## Finding the biaxial strain in the (001) plane that gives CaSn3Se2S2 (P4/mmm) the wanted density

At which biaxial strain in the (001) plane does the density of CaSn3Se2S2 (P4/mmm) come to 5.347 g/cm³, within 0.020 g/cm³? Calculations with PBEsol in the unnamed plane-wave code answer this. You may choose from -2, -1, 0, +1 and +2 %, and no other settings are possible.

A first calculation at 0 % yields 5.168 g/cm³. So far the result is too low, and it is known that stretching a crystal usually lowers its density. The search therefore continues with -1 % and obtains 5.261 g/cm³.

The last two runs, joined by a straight line, point to about -1.9 %. At -2 %, the nearest setting available, the result is 5.355 g/cm³. This result lies within the tolerance, and the search ends here.